## A wanted effective electron mass among crystals that contain strontium

The question is which of 10 crystals that contain strontium comes within 0.02 mₑ of an effective electron mass of 0.51 mₑ. Calculations with WC in GPAW check one candidate at a time.

Earlier calculations supply the band gaps listed here for all candidates.

| candidate | structure | band gap (eV) |
|---|---|---|
| SrAg2Te2 | P-3m1 | 0.794 |
| SrSe | CsCl type | 1.245 |
| SrAsH | R3m | 0.475 |
| SrClF | P4/nmm | 5.754 |
| SrPH | R3m | 0.631 |
| SrIF | P4/nmm | 4.326 |
| SrBrF | P4/nmm | 5.050 |
| Sr3SeO2 | P-3m1 | 1.537 |
| SrAg2S2 | P-3m1 | 0.695 |
| SrAg2Se2 | P-3m1 | 0.387 |

For crystals that contain strontium, earlier results link a larger band gap to a larger effective electron mass in most cases. The search uses this to pick candidates.

We start with Sr3SeO2. Its effective electron mass comes out as 0.46 mₑ. Since the value is too low, we choose SrIF, whose band gap is larger at 4.326 eV. Its result is 0.37 mₑ. The result for SrIF moves away from the target, against the rule of thumb, so the band gap does not decide everything. Since the value is too low, we choose SrClF, whose band gap is larger at 5.754 eV. Its result is 0.55 mₑ. From a straight line through the last two points, the target falls at a band gap of about 5.437 eV. We take SrBrF (5.050 eV), the nearest one left, and get 0.51 mₑ. The result matches the target of 0.51 mₑ within the tolerance. This is the crystal the search looks for.